Target: a mean nearest-neighbour distance of 2.821 Å for CuAg2Sn (Pmm2), within 0.002 Å. I vary the shear strain between [001] and [100] and calculate with PBEsol, using VASP 6.6.1. Only 0, +1.5, +3 and +4.5 % can be computed, so I stay with those.

At +1.5 % the result is 2.811 Å. Below the target. To find the direction, I add a run at +3 %. It gives 2.797 Å.

The last two points, joined by a straight line, put the target near +0.4 %. Closest available: 0 %. It gives 2.820 Å. That meets the target of 2.821 Å, and I end the search.